Finding the biaxial strain in the (001) plane that gives La3InN (Pm-3m) a chosen mean nearest-neighbour distance

The question is at which biaxial strain in the (001) plane the mean nearest-neighbour distance of La3InN (Pm-3m) reaches 2.7533 Å, within 0.0020 Å. Calculations with PBEsol in VASP 6.6.1 are used to answer it. No settings other than 0, +1.5, +3 and +4.5 % can be run.

At +3 %, the first calculation gives 2.7631 Å. Because stretching a crystal usually moves its atoms apart, the search can respond to a value that is too high in a definite way. It continues with 0 %. That run gives 2.7416 Å. A linear estimate based on the two most recent runs gives about +1.6 %. The nearest setting available is +1.5 %, and the result there is 2.7520 Å. This meets the target of 2.7533 Å within the tolerance. Three runs were needed in total.